Aim of this experiment: find the biaxial strain in the (001) plane that brings the in-plane stress of BaTiO3 (Amm2) to -4.63 GPa (tolerance 0.80 GPa). Method: PET-MAD-S 1.6, as implemented in UPET. For this question, only the settings -2.4, -1.2, +1.2 and +2.4 % are open to us in the runs.

We begin with +1.2 %, which yields 3.74 GPa.

Known from physics: more stretching needs more tensile stress. With the current value too high, the search moves to -1.2 % and obtains -4.15 GPa.

Since this value is within the tolerance, we stop here, after two runs.